## Which of the crystals of space group C2/m has the volume per atom we are after?

The task is to find which of 13 crystals of space group C2/m has a volume per atom of 14.6 Å³, within 0.3 Å³. We shall calculate the volume per atom with MACE-MPA-0 in MACE, taking one candidate after another.

The following table gives the mean atomic mass of each candidate. These values are already known.

| candidate | mean atomic mass (u) |
|---|---|
| Zn6GeO7 | 41.21 |
| Al4Ir3 | 97.80 |
| Co2Cu2Ag | 70.57 |
| AlB5O | 13.86 |
| Al6Pt5Ru | 103.20 |
| Nb2Mo4N3 | 67.96 |
| Ca2ScRuO6 | 32.22 |
| Mg2Al3GaO8 | 23.38 |
| Nb3CrN4 | 48.34 |
| Co6Pd | 65.72 |
| Ta6O | 157.39 |
| TaNbP2 | 83.95 |
| Ca2PtRhO6 | 47.41 |

A helpful pattern from earlier results on crystals of space group C2/m is that a higher mean atomic mass usually comes with a larger volume per atom. We follow it when choosing.

1. Our first calculation is for Co6Pd, and it gives 11.7 Å³.
2. That is too low, so we pick a crystal with a higher mean atomic mass: Al6Pt5Ru, whose mean atomic mass is 103.20 u. It gives 14.4 Å³.

The result is near enough to 14.6 Å³, and this crystal is the one we wanted.